You want to know what pressure brings the lattice parameter b of SrCu2O3 (Cmmm) to 11.4167 Å, give or take 0.0030 Å. I find out with PBEsol in the unnamed plane-wave code. I can run the calculations at 0, 1.5, 3 and 4.5 GPa and at no other settings.

The first result, at 0 GPa, is 11.4330 Å.

The value so far is too high. Since pressure usually shortens the lattice parameters, I move to 1.5 GPa, which gives 11.4150 Å. That result is close enough to 11.4167 Å, and the search ends after two runs.